PtS2 (CdI2 type): setting the ionisation energy by way of the number of layers

The question here is at which number of layers the ionisation energy of PtS2 (CdI2 type) reaches 5.86 eV, within 0.02 eV, and we answer it with HSE06@PBE calculations in GPAW 26.7.0. The starting point is a set of structures relaxed with rev-vdW-DF2, a different method from the one behind these results. Keep in mind, though, that runs are possible at 1, 2, 3 and 4 layers and nowhere in between.

Beginning at 2 layers, the result is 6.18 eV. We're too high, and we need a second point to see the trend, so we run at 4 layers. The result is 5.87 eV. That result is within the tolerance, and the search ends.